## Screening films that contain tantalum by electron affinity

Target: electron affinity of 3.754 eV ± 0.040 eV among 9 films that contain tantalum. Candidates are calculated one by one with PBEsol in the unnamed plane-wave code. The table lists the band gap of each candidate, taken from earlier calculations.

| candidate | crystal structure | film | band gap (eV) |
|---|---|---|---|
| Sr2TaGaO6(100) | I4/m | 8.3 Å | 3.07 |
| TaZn2N3(100) | Cmc2_1 | 4.9 Å | 1.92 |
| Ta2O5(010) | Cmmm | 19.5 Å | 0.94 |
| LaTaO4(010) | C2/c | 17.1 Å | 3.76 |
| TaSi3C4(11-20) | P3m1 | 6.3 Å | 0.49 |
| ScTaO4(010) | P2/c | 17.0 Å | 4.04 |
| LaTaSi2O8(100) | I-4m2 | 10.3 Å | 3.08 |
| TaAlO4(010) | Pbcn | 11.3 Å | 3.38 |
| TaNbO5(010) | P2_1/m | 3.8 Å | 2.78 |

Earlier results for films that contain tantalum show that those with a larger band gap mostly have a smaller electron affinity. This guides the choice of the next candidate.

TaNbO5(010) is calculated first and gives 3.991 eV.

Too high. TaAlO4(010), whose band gap is 3.38 eV, is larger in band gap and gives 3.710 eV.

A straight line through the last two results puts the target at a band gap of about 3.29 eV. Nearest remaining: LaTaSi2O8(100) (3.08 eV), which gives 3.896 eV.

Outcome of the search: no match. By the guiding rule and the data, the wanted band gap lies between 3.08 eV and 3.38 eV, and no untried candidate has a value between these two. Runs made: three runs. Closest value: 3.710 eV, for TaAlO4(010).